A crystal with a target density among crystals of space group Imm2

The question is which of 11 crystals of space group Imm2 has a density of 2.3 g/cm³, within 0.1 g/cm³. I calculated the density one candidate at a time with PBE+D4 in CP2K. Here are the candidates with their known mean atomic mass:

| candidate | mean atomic mass (u) |
|---|---|
| AlGa3InSb5 | 96 |
| AlIn2Sb2As | 96 |
| P3N5 | 20 |
| In3AsN2 | 75 |
| ZnCd2Te2S | 96 |
| B4PN3 | 15 |
| In5AsP4 | 77 |
| Al3AsN2 | 31 |
| Al3GaInP5 | 42 |
| Zn2CdO3 | 49 |
| AlGa2SbAs2 | 73 |

Among crystals of space group Imm2, a higher mean atomic mass has mostly gone with a higher density in earlier results. I relied on that when picking candidates.

1. The first run, on AlGa3InSb5, gives 5.3 g/cm³.
2. This is too high, so a crystal with a lower mean atomic mass is next: P3N5, with 20 u. It gives 3.7 g/cm³.
3. With the value too high, the next candidate is B4PN3, with a lower mean atomic mass (15 u). It yields 2.3 g/cm³.

So this is the crystal I was looking for.